Strain along [110] under uniaxial stress as a means of setting the volume per atom of CdPbF4 (P4/mmm)

The following runs, performed with PBE in VASP 6.6.1, seek the strain along [110] under uniaxial stress that brings the volume per atom of CdPbF4 (P4/mmm) to 15.83 Å³, with a tolerance of 0.01 Å³. Calculations are available only at the following settings: -1.5, 0, +1.5 and +3 %.

At 0 %, the initial calculation yields 15.73 Å³. So far the result is too low. It is known that stretching a crystal usually gives it more volume. The search therefore moves to +1.5 %, which yields 15.83 Å³. This is close enough to the target of 15.83 Å³ to satisfy the tolerance. The search therefore ends, having required two runs.